# Selection among crystals of space group Cm that contain phosphorus by mean nearest-neighbour distance

Problem: from 8 crystals of space group Cm that contain phosphorus, find a crystal with a mean nearest-neighbour distance of 2.548 Å (tolerance 0.007 Å). The mean nearest-neighbour distance is computed with PET-OMAD-S+D3(BJ) in UPET for one candidate at a time.

Known mean atomic masses of the candidates:

```
candidate      mean atomic mass (u)
Al6SbAsP4                     40.21
Al2AsP                        39.96
Al3Ga2InAs3P3                 54.41
Al4Ga2AsP5                    39.76
In6SbAsP4                     84.12
Al4SbAsP2                     45.82
Al5InP6                       36.30
In2AsP                        83.88
```

Among crystals of space group Cm that contain phosphorus, earlier results show a common trend: the higher the mean atomic mass, the larger the mean nearest-neighbour distance, in most cases. This trend directs the search.

First, Al3Ga2InAs3P3 is calculated, with a mean nearest-neighbour distance of 2.378 Å. Since the value falls short of the target, we turn to a crystal with a higher mean atomic mass, In6SbAsP4 (84.12 u). Its result is 2.547 Å. This matches the target of 2.548 Å within the tolerance. The crystal sought has been found.